Which of 15 crystals of space group Imm2 has an effective electron mass of 0.279 mₑ, within 0.010 mₑ? The effective electron mass is calculated with PBEsol in SIESTA, one candidate at a time. Before the search, the band gap of each candidate is known from previous calculations, as listed below.

| candidate | band gap (eV) |
|---|---|
| Ga2BAs2P | 0.3 |
| MgZn2Hg2S5 | 1.1 |
| LuYAl2O6 | 4.4 |
| AlGaTlP3 | 1.0 |
| Mg3ZnO4 | 2.4 |
| Si4SnC5 | 0.8 |
| AlIn2As3 | 0.4 |
| NaLi3AgBr2Cl3 | 3.0 |
| Mg2Cd3O5 | 0.6 |
| Al3SbAs2 | 1.0 |
| Si3SnO8 | 3.1 |
| YScAl3N5 | 0.9 |
| Be4CdTe4S | 2.3 |
| Zn3Te2Se | 1.2 |
| ZnCdHgTe3 | 0.3 |

Earlier results hold a useful trend for crystals of space group Imm2. Their effective electron masses mostly rise with their band gaps, so a larger band gap points to a larger effective electron mass, and this guides the choice.

1. Starting with Al3SbAs2, the effective electron mass comes out as 0.319 mₑ.
2. This is too high, so the next candidate has a smaller band gap: Si4SnC5, at 0.8 eV. It gives 0.284 mₑ.

This crystal is the one sought, and the search ends.